Target: a band gap of 3.681 eV, within 0.200 eV, among 11 crystals that contain gallium. Each candidate is calculated separately with mBJ in VASP 6.6.1. The crystal structures were relaxed beforehand with PBE. For all candidates the mean atomic mass is available in advance, as listed below.

```json
[
  {"candidate": "AlGaCu2O4 (C2/m)", "mean atomic mass (u)": 36},
  {"candidate": "GaIn5P6 (P31m)", "mean atomic mass (u)": 69},
  {"candidate": "ScGaSi2O7 (C2)", "mean atomic mass (u)": 26},
  {"candidate": "ScZnGaO4 (R3m)", "mean atomic mass (u)": 35},
  {"candidate": "Al3GaO6 (R-3)", "mean atomic mass (u)": 25},
  {"candidate": "Y2AlGaN4 (Pmm2)", "mean atomic mass (u)": 41},
  {"candidate": "Ga4SbAs3 (Amm2)", "mean atomic mass (u)": 78},
  {"candidate": "Al2GaInO6 (P-6m2)", "mean atomic mass (u)": 33},
  {"candidate": "Al2Ga3As3N2 (Imm2)", "mean atomic mass (u)": 52},
  {"candidate": "AlGaIn2O6 (P-6m2)", "mean atomic mass (u)": 42},
  {"candidate": "Al2GaIn2P5 (Cm)", "mean atomic mass (u)": 51}
]
```

Earlier results for crystals that contain gallium show that those with a higher mean atomic mass mostly have a smaller band gap. This guides the choice of candidates.

ScGaSi2O7 is taken first. Result: 5.856 eV.

The value is above the target. The next candidate, AlGaIn2O6, has a higher mean atomic mass (42 u) and gives 3.631 eV.

This is within the tolerance of the target, so this crystal is the one sought.